## Finding the pressure that gives Ge (P6_3/mmc) a target maximum zone-centre phonon frequency without LO shift

I searched for the pressure that gives Ge (P6_3/mmc) a maximum zone-centre phonon frequency without LO shift of 308 cm⁻¹, accepting a deviation of 1 cm⁻¹. All runs used PBEsol with VASP 6.6.1. It should be said that the calculations are restricted to 0, 1.5, 3 and 4.5 GPa.

At 0 GPa, the calculation gives 291 cm⁻¹.
Since the starting point was an extreme setting and the result was too low, the search can only move in one direction. The next candidate is 3 GPa, and it yields 303 cm⁻¹.
A straight line through the last two runs reaches the target at about 4.2 GPa. The nearest available setting is 4.5 GPa, which gave 308 cm⁻¹.
That is close enough to the target of 308 cm⁻¹, and the search concludes after three runs.

For reference, the table below lists all runs described above, in the order in which they were made.

| pressure (GPa) | max. phonon at Γ, no LO shift (cm⁻¹) |
|---|---|
| 0 | 291 |
| 3 | 303 |
| 4.5 | 308 |